## Setting the thickness of a film with (001) faces so that WMo (P2_1/m) has the required density of states near the Fermi level

Task: determine the thickness of a film with (001) faces for which the density of states near the Fermi level of WMo (P2_1/m) equals 0.753 states/eV per atom to within 0.020 states/eV per atom, using LDA calculations in VASP. All structures were first relaxed using PBE. Restrict the search to 5.2, 10.4, 15.6 and 20.7 Å, since these are the only settings at which runs can be carried out.

A first calculation at 5.2 Å yields 1.084 states/eV per atom. The first run, at the outermost setting, gave a value that is too high. With that, the search can only move in one direction. Next comes 15.6 Å, with a result of 0.644 states/eV per atom. The target lies between the results at 5.2 Å and 15.6 Å, so we try 10.4 Å, in between. It gives 0.755 states/eV per atom. That lies within the tolerance, and the search is complete after three runs.